Which strain along [0001] under uniaxial stress gives Rb3BrCl2 (P-6m2) a band gap of 4.180 eV within 0.010 eV? Runs with PBE+D3(BJ) in GPAW answer this. Crystal structures relaxed with PBE before these calculations. Of all settings, only -2.4, -1.2, 0, +1.2 and +2.4 % can be used for runs.

At -1.2 % the value is 4.279 eV.
The value is too high, and the direction is not yet known. A second run at -2.4 % gives 4.325 eV.
The last two runs, joined by a straight line, put the target near +1.4 %. At +1.2 %, the closest setting available: 4.177 eV.
That matches 4.180 eV within tolerance, and the search stops here, after three runs.

Each run above, listed in sequence:

\begin{tabular}{lr}
\hline
strain (\%) & band gap (eV) \\
\hline
-1.2 & 4.279 \\
-2.4 & 4.325 \\
1.2 & 4.177 \\
\hline
\end{tabular}